Selecting among films with (110) faces by surface energy

Among 13 films with (110) faces, one with a surface energy of 0.44 J/m², within 0.07 J/m², is sought. Calculations use r2SCAN in VASP 6.6.1, one candidate per run.

The candidates and their mean nearest-neighbour distances, from earlier calculations:

```
candidate      crystal structure    film  mean nearest-neighbour distance (Å)
NiPdSi2(110)                Pmm2   6.8 Å                               2.3510
VWSi2Ge2(110)             P4/mmm   9.1 Å                               2.5362
Ba2MgSO6(110)              Fm-3m   5.5 Å                               1.9219
CaCdAu2(110)             Heusler   9.7 Å                               2.9405
Mg2Si(110)          antifluorite   9.0 Å                               2.6895
Al3Cu2Ag(110)               P2/m   7.1 Å                               2.4604
Si3C(110)                   Imm2   9.7 Å                               1.8756
ScZn(110)              CsCl type   9.3 Å                               2.8634
SrB6(110)                  Pm-3m  11.8 Å                               1.8755
SnSe(110)              rock salt  12.6 Å                               2.7757
ZnTe(110)            zinc blende   4.3 Å                               2.5681
GaAs(110)            zinc blende   4.0 Å                               2.3900
GaSb(110)            zinc blende   4.4 Å                               2.6076
```

In earlier results for films with (110) faces, the mean nearest-neighbour distance and the surface energy mostly move in opposite directions. A candidate with a larger mean nearest-neighbour distance is therefore expected to have a lower surface energy.

Al3Cu2Ag(110) is calculated first and gives 0.78 J/m². The value is too high. GaSb(110), whose mean nearest-neighbour distance is larger at 2.6076 Å, gives 0.46 J/m². The target is met within the tolerance, and this crystal ends the search.